### A target maximum atomic spin moment among crystals that contain chromium

One at a time, 10 crystals that contain chromium are calculated with PBE in VASP 6.6.1 until one gives a maximum atomic spin moment of 1.51 μB within 0.10 μB.

From earlier calculations, the volume per atom of every candidate is already known and is given in the following table.

```
candidate	structure	volume per atom (Å³)
Cr2FeSnC	P4/mmm	12.2
LuCrO3	R-3c	10.8
Cr6Ni2Ru4B	Fd-3m	12.3
Cr6Fe8Ni8As7	I-42m	12.6
ZrCrCo	Amm2	14.4
Ba3Cr8Bi4	P6_3mc	24.7
ZrCrFe	Amm2	14.6
Y3Cr6Co7C2	P6/mmm	13.1
MgCrAs	Pnma	17.2
ZrCr2Pd9	I4/mmm	15.5
```

Within crystals that contain chromium, previous results link a larger volume per atom mostly to a larger maximum atomic spin moment. The next candidate is chosen with this in mind.

First in line is MgCrAs, with a maximum atomic spin moment of 2.89 μB.

Next is Y3Cr6Co7C2, whose volume per atom of 13.1 Å³ is smaller. Its result is 1.32 μB.

Following a straight line through the last two results points to a volume per atom of roughly 13.6 Å³. The nearest candidate, ZrCrCo with 14.4 Å³, gives 0.45 μB.

For ZrCrCo, the value departs from the target despite the guidance from volume per atom. Other factors evidently matter, and the search goes on. Next is ZrCr2Pd9, whose volume per atom of 15.5 Å³ is larger. Its result is 3.11 μB.

The linear estimate for volume per atom is about 14.8 Å³. Of the remaining candidates, ZrCrFe (14.6 Å³) is nearest and returns 1.50 μB.

Since this agrees with the target of 1.51 μB, the search ends with this crystal.